We wanted to find the pressure at which the density of In2Se2S (P3m1) came to 6.00 g/cm³, within 0.03 g/cm³, and answered this with r2SCAN+D4 calculations in VASP. Calculations were limited to the settings 0, 1.5, 3 and 6 GPa.

A first run was made at 0 GPa. It gave 5.58 g/cm³. The result so far was too low. Since pressure raises the density, the next run used 1.5 GPa, which gave 5.82 g/cm³. The linear estimate from the last two runs was about 2.6 GPa. The closest setting available was 3 GPa, and it gave 5.99 g/cm³. This was within the tolerance of the target, and the search ended after three runs.